The strain along [010] under uniaxial stress required for the minimum direct gap of CdSiGeSnO7 (P1) to reach 3.250 eV, within a tolerance of 0.005 eV, is located by a series of r2SCAN runs in VASP. No settings other than -2.4, -1.2, 0, +1.2 and +2.4 % were available for the calculations.

A value of 3.226 eV results from the initial calculation at 0 %. Being too low, this value is followed by a second run at +1.2 %, which is needed to determine the direction of change and gives 3.195 eV. Linear estimation based on the last two runs gives a setting of about -0.9 %. The run at -1.2 %, the closest available, results in 3.250 eV. This result is within the tolerance, so the search was concluded.